# Setting the share of Sr replaced by Pb to obtain a given lattice parameter a for SrTe (rock salt)

For SrTe (rock salt), we search for the share of Sr replaced by Pb that gives a lattice parameter a of 6.608 Å, within 0.008 Å, using PET-OMAD-S as implemented in UPET. We compute this quantity only at 0, 25, 50, 75 and 100 %.

The first run, at 100 %, gives 6.440 Å. Because the first run sits at an extreme setting and its value falls short of the target, every remaining candidate lies on one side. The next run uses 75 % and yields 6.493 Å. The straight line through the two most recent points crosses the target at roughly 21 %. Running at 25 %, as close as the settings allow, gives 6.568 Å. Moving further, to 0 %, gives 6.607 Å, as the previous step went the right way but stopped short of the target. This result lies within the tolerance, and the search ends.